We look for the pressure that brings the mean nearest-neighbour distance of BeS (zinc blende) to 2.08 Å, with a tolerance of 0.01 Å. The calculations use PBEsol as implemented in GPAW 26.7.0. The choice is restricted to the settings 0, 3, 6 and 9 GPa, since runs are possible at these values only.

Our first run is at 0 GPa and gives 2.10 Å. It is well established that pressure usually brings the atoms closer together. With the current value too high, the sensible next choice is 6 GPa, and it yields 2.06 Å. From a linear estimate based on the last two runs, the target lies at about 3.0 GPa. Running at 3 GPa, the nearest available setting, yields 2.08 Å. Since this lies within the tolerance, no further runs are needed.